At which biaxial strain in the (001) plane does the maximum zone-centre phonon frequency without LO shift of GaP (zinc blende) come to 357.3 cm⁻¹, within 0.6 cm⁻¹? We answer this with PBEsol calculations in VASP. Calculations are available only at -2.25, -1.5, -0.75 and 0 %.

A first run at -2.25 % returns 369.2 cm⁻¹.

At the extreme setting the first result was too high, which leaves settings on one side only. The next run, at -0.75 %, gave 361.0 cm⁻¹.

A straight line through the last two runs reaches the target at about -0.07 %. The nearest available setting, 0 %, gives 356.9 cm⁻¹.

This value falls within the tolerance, and no further runs are needed.

The runs described above are listed below in the order in which they were made.

| strain (%) | max. phonon at Γ, no LO shift (cm⁻¹) |
|---|---|
| -2.25 | 369.2 |
| -0.75 | 361.0 |
| 0 | 356.9 |